# Cs2Pd3Se4 (Fmmm): volume per atom against share of Pd replaced by Pt

For Cs2Pd3Se4 (Fmmm), the volume per atom is to be brought to 29.37 Å³ within 0.01 Å³ by choosing the share of Pd replaced by Pt. Runs use rev-vdW-DF2 in CP2K 2026.2. Calculations are limited to 0, 33.3, 66.7 and 100 %.

The first run, at 66.7 %, gives 29.32 Å³.
That is too low, and one run does not show which way to go. A second run at 0 % gives 29.13 Å³.
This went the wrong way, so 100 % is tried instead. It gives 29.37 Å³.
This is close enough, and the search ends.